# Search over share of P replaced by Sb for a prescribed lattice parameter c of BP (wurtzite)

At which share of P replaced by Sb does the lattice parameter c of BP (wurtzite) come to 5.292 Å within 0.040 Å? This was determined from a series of PBEsol calculations performed with VASP 6.6.1. Runs are available at 0, 16.7, 66.7, 83.3 and 100 % and at no other settings.

Starting at 83.3 %, we obtain 5.941 Å. This is too high, and since a single run does not indicate which direction to take, a second run was performed at 16.7 %. It gives 5.406 Å. A straight line through the last two runs reaches the target at about 3 %. The nearest available setting is 0 %, which gives 5.275 Å. This meets the target within the tolerance, and the search is therefore complete.

A full record of the runs, in the order in which they were made, is given below.

| share replaced (%) | c (Å) |
|---|---|
| 83.3 | 5.941 |
| 16.7 | 5.406 |
| 0 | 5.275 |